**Selecting among crystals that contain indium by bulk modulus**

The task is to find which of 14 crystals that contain indium has a bulk modulus of 49.93 GPa, within 3.00 GPa. The bulk modulus is computed with MACE-MPA-0 in MACE, one candidate at a time. Earlier calculations give the following values of mean nearest-neighbour distance for the candidates:

\begin{tabular}{lrr}
\hline
candidate & structure & mean nearest-neighbour distance (Å) \\
\hline
Sc2InPd & F-43m & 2.939 \\
Cr3InN & Pm-3m & 2.128 \\
Ga2InCuO4 & P-6m2 & 1.997 \\
InAg5SbO6 & P312 & 2.154 \\
In2AsP & P4/nmm & 2.747 \\
In12BiSb4AsP6 & Cm & 2.646 \\
Zr2InSi & P6\_3/mmc & 2.743 \\
ScAl2InO6 & P2\_1/c & 1.853 \\
Al3In3As4P2 & C222 & 2.492 \\
InBAsP & Pm & 2.207 \\
Mn2InCuTe4 & I-42m & 2.690 \\
GaIn2Sb3 & Pm & 2.764 \\
AlGa3InAs5 & C2 & 2.509 \\
Al3InSbAs3 & Cm & 2.524 \\
\hline
\end{tabular}

In earlier results for crystals that contain indium, candidates with a larger mean nearest-neighbour distance mostly showed a lower bulk modulus. That trend guides the selection here.

1. First up is InBAsP, with a calculated bulk modulus of 70.77 GPa.
2. That is above the target, so the next candidate should have a larger mean nearest-neighbour distance: Al3In3As4P2, whose mean nearest-neighbour distance is 2.492 Å. It gives 69.10 GPa.
3. Since the value is too high, the next choice is Mn2InCuTe4, whose mean nearest-neighbour distance of 2.690 Å is larger. It yields 40.23 GPa.
4. The last two results, joined by a straight line, indicate a mean nearest-neighbour distance of about 2.623 Å. The next candidate is therefore In12BiSb4AsP6, whose mean nearest-neighbour distance of 2.646 Å is closest, and the calculation gives 48.31 GPa.

This crystal falls within the tolerance of the target, so the search ends with it.